The volume per atom of LaFeNi4 (P-6m2) should reach 14.82 Å³ within 0.02 Å³. The biaxial strain in the (0001) plane is varied to find the point. Method: MACE-MPA-0, program: MACE. The choice is limited to 0, +0.75, +1.5 and +2.25 %. Runs at other settings are not possible.

Run 1, at 0 %: 14.69 Å³. Current value: too low. Since stretching a crystal usually gives it more volume, the search moves toward +1.5 %. The run at +1.5 % gives 14.96 Å³.

Drawing a straight line through the two latest runs points to about +0.72 %. So the next run is at +0.75 %, which gives 14.83 Å³. The target was 14.82 Å³. This result is within the tolerance. No further runs are needed.